Calculations with PBE in the unnamed code are used to find the share of Ge replaced by Sn that gives SiGe3O8 (P2/m) a mean nearest-neighbour distance of 1.90 Å, with a tolerance of 0.01 Å. Runs are available at 0, 33.3, 66.7 and 100 % and at no intermediate or further settings.

A first run at 33.3 % results in 1.88 Å. The result is too low. A second run at 66.7 % is needed to see the direction of the change and gives 1.90 Å. The result is within the tolerance, which ends the search. In total, two runs were needed.